### A wanted minimum direct gap among crystals that contain fluorine

Target: a minimum direct gap of 8.19 eV, within 0.40 eV. Candidates: 12 crystals that contain fluorine. I calculate them one by one with HSE06@PBE, in GPAW. Structural relaxation was done separately, with PBE.

Each candidate with its known mean atomic mass:

```
candidate	structure	mean atomic mass (u)
Ba2NF	P-3m1	77
BaZnPF	P4/nmm	63
CsTlPb2F6	R3	87
GaF3	R-3c	32
YTaN2F2	P-4m2	56
SrF2	Pnma	42
K5LiF6	P-3m1	26
CaPbF4	P4/mmm	54
Ca2SbF	R-3m	55
LiHF2	R-3m	11
LaF3	Pnma	49
CaF2	Pmc2_1	26
```

My choice follows earlier results for crystals that contain fluorine, in which the minimum direct gap is mostly smaller where the mean atomic mass is higher.

1. I begin with YTaN2F2 and get a minimum direct gap of 3.40 eV.
2. Below target. The next choice is K5LiF6, with a lower mean atomic mass of 26 u, giving 8.03 eV.

This is the crystal I was looking for.